Screening films with (0001) faces by net spin moment per atom

The aim is to find, among 10 films with (0001) faces, one with a net spin moment per atom of 1.71 μB, within 0.05 μB. Candidates are calculated one by one with PBEsol in FLEUR. Structures had been relaxed with PBE before these calculations.

Earlier calculations give the density of states near the Fermi level of each candidate:

```
candidate     crystal structure                     film  DOS within 0.2 eV of the Fermi level (states/eV per atom)
Fe4Co(0001)                R-3m                   12.3 Å                                                      0.908
Al2Co3(0001)                  –  10 Å, Al at the surface                                                      0.884
PdPtRh(0001)                  –  14 Å, Pt at the surface                                                      2.028
Co5Ag2(0001)                  –  14 Å, Ag at the surface                                                      0.769
NiPtRh(0001)                  –  14 Å, Ni at the surface                                                      2.005
Co(0001)                    hcp                    6.0 Å                                                      1.206
Co3Ir2(0001)                  –  10 Å, Ir at the surface                                                      1.100
Co3Cu2(0001)                  –  10 Å, Cu at the surface                                                      0.853
Ni(0001)                    hcp                   16.3 Å                                                      2.072
NiPdRh(0001)                  –  14 Å, Ni at the surface                                                      2.042
```

The choice is guided by earlier results for films with (0001) faces: where the density of states near the Fermi level is higher, the net spin moment per atom is mostly smaller. For Fe4Co(0001), the first candidate, the net spin moment per atom comes out as 2.44 μB. That is too high, so the next candidate has a higher density of states near the Fermi level: Co(0001), at 1.206 states/eV per atom. It gives 1.72 μB. A match. Search finished after two runs.